The task is to find, among 13 crystals that contain silicon, a crystal with a mean nearest-neighbour distance of 2.373 Å, to within 0.020 Å. Each candidate is calculated separately with PET-OMAD-S in UPET 0.3.1.

Below, the candidates are listed with their known mean atomic mass.

| candidate | mean atomic mass (u) |
|---|---|
| Ru4Si3Sn (R3) | 75.91 |
| Si5Pb (P2/m) | 57.94 |
| V2SiC (P4/mmm) | 35.49 |
| TiMoSi (Fmmm) | 57.30 |
| VW2MoSi8 (P-1) | 61.60 |
| BaTiIr6Si4 (P6/mmm) | 120.90 |
| Si9Ge5 (R3m) | 43.99 |
| TiPtSi2 (P2_1/m) | 74.78 |
| Si3Ge2C (P3m1) | 40.25 |
| SiGe3 (P2_1/m) | 61.49 |
| TiTaSiC (R3m) | 67.23 |
| Zr3Si3N8 (P31c) | 33.57 |
| YPd2Si2 (I4/mmm) | 71.58 |

Earlier results for crystals that contain silicon show that those with a higher mean atomic mass mostly have a larger mean nearest-neighbour distance. This guides the choice of the next candidate. For VW2MoSi8, the first candidate, the calculation gives 2.559 Å. The result exceeds the target. We pick a crystal with a lower mean atomic mass, Si3Ge2C at 40.25 u, and obtain 2.143 Å. The last two results, joined by a straight line, point to a mean atomic mass near 52.05 u. Running TiMoSi, whose mean atomic mass of 57.30 u is the nearest among those left, gives 2.532 Å. A straight line through the last two results puts the target at a mean atomic mass of about 50.33 u. Of those left, Si9Ge5 comes nearest (43.99 u), and it gives 2.374 Å. With this result the target of 2.373 Å is met, and the search among the crystals is complete.